## The band gap of MgAl2O4 (spinel) as a function of biaxial strain in the (001) plane

The question addressed here is at which biaxial strain in the (001) plane the band gap of MgAl2O4 (spinel) equals 5.434 eV to within 0.010 eV. Calculations with PBEsol in VASP 6.6.1 are used to answer it. The available runs are restricted to the settings -4.5, -3, -1.5 and 0 %.

A first calculation at 0 % gives 5.216 eV. Because the initial run was made at the extreme setting and its value was too low, the search could continue in one direction only. At -1.5 % the value is 5.329 eV.

A straight line through the last two runs reaches the target at about -2.9 %. The nearest available setting is -3 %, which gives 5.429 eV. This meets the target within the tolerance, and the search is concluded.